Which of 13 crystals that contain sodium has a mean nearest-neighbour distance of 2.8579 Å, within 0.0400 Å? To answer this, I calculated the mean nearest-neighbour distance of one candidate after another with PBEsol in the unnamed code. The mean atomic mass of each candidate is already known and is listed in the following table.

| candidate | mean atomic mass (u) |
|---|---|
| NaMgGaO3 (C2/c) | 27.5 |
| Na3LiH8N4 (C2) | 8.8 |
| K2NaAlF6 (Fm-3m) | 24.2 |
| NaMgAlSe3 (C2/c) | 51.9 |
| Na2Br3 (R-3c) | 57.1 |
| NaPd (Fd-3m) | 64.7 |
| Na2TaNbO6 (R-3) | 41.6 |
| NaCrSe2 (R-3m) | 58.2 |
| NaHgAs (P4/nmm) | 99.5 |
| NaInO (P4/mmm) | 51.3 |
| NaW2S4 (P2/m) | 74.1 |
| NaZn2AlTe4 (I-42m) | 86.4 |
| Na3VO4 (I-42m) | 23.0 |

In earlier results for crystals that contain sodium, the ones whose mean atomic mass is higher mostly have a mean nearest-neighbour distance that is larger. This trend, which I apply only within crystals that contain sodium, guided the choice.

The mean nearest-neighbour distance of NaMgGaO3, the first candidate, is 1.9336 Å.

Because this is too low, I picked NaZn2AlTe4 next, with a higher mean atomic mass (86.4 u). The calculation yields 2.6693 Å.

To raise the result, I turned to NaHgAs, which has a higher mean atomic mass of 99.5 u. Its result is 2.8732 Å.

The search therefore ends here, with this crystal as the one sought.